Which of 12 crystals of space group R32 that contain oxygen has a formation energy of -3.1389 eV/atom, within 0.0300 eV/atom? This is answered by calculating the formation energy of one candidate at a time, with r2SCAN in the unnamed code.

For every candidate, the mean atomic mass is already known. It is given in the following table.

| candidate | mean atomic mass (u) |
|---|---|
| SrHfAl2O6 | 42 |
| MgZrAl2O6 | 27 |
| YInO3 | 50 |
| BaHfAl2O6 | 47 |
| LiTa2CuO6 | 53 |
| CaHfAl2O6 | 37 |
| SrGeO3 | 42 |
| MgHfAl2O6 | 35 |
| BaZrAl2O6 | 38 |
| TiAl2BiO6 | 41 |
| LaAl2RuO6 | 39 |
| SrZrAl2O6 | 33 |

The choice of candidates is guided by earlier results for crystals of space group R32 that contain oxygen. In these, a higher mean atomic mass has mostly come with a higher formation energy. For the first candidate, LiTa2CuO6, the calculation gives -2.5784 eV/atom. That is above the target. The next candidate therefore has a lower mean atomic mass: SrHfAl2O6, at 42 u, which gives -3.2792 eV/atom. Too low, so the next choice is BaHfAl2O6, whose mean atomic mass is higher (47 u). The result is -3.1380 eV/atom. It matches the target of -3.1389 eV/atom, so the search ends here.